Which share of Ge replaced by C gives SiGeO4 (C222_1) a mean nearest-neighbour distance of 1.4364 Å, to within 0.0100 Å? MACE-MPA-0 runs in MACE settle this. The accessible settings are limited to 0, 25, 50, 75 and 100 %.

First run: 25 %, giving 1.5992 Å. The result exceeds the target. A second run, at 50 %, shows the direction and gives 1.5481 Å.

Since the last step fell short, the search goes on to 75 %, which gives 1.4870 Å. By a straight line through the last two points, the target lies at about 96 %. 100 % is nearest and gives 1.4324 Å. The result is close enough to 1.4364 Å, and the search is complete after four runs.